I ask at which pressure the density of NbReTe4 (P3m1) reaches 9.10 g/cm³, within 0.05 g/cm³, and answer it with rev-vdW-DF2 calculations in VASP 6.6.1. Calculations can be done at 0, 1.5, 3 and 6 GPa and at no other settings.

A first calculation at 0 GPa yields 8.42 g/cm³. The value so far is too low. Since pressure raises the density, I move to 1.5 GPa, which gives 8.75 g/cm³.

Drawing a straight line through the two latest results, I expect the target at roughly 3.1 GPa. The nearest setting I can use is 3 GPa. It gives 9.11 g/cm³. This result lies close enough to 9.10 g/cm³, and the search ends after three runs.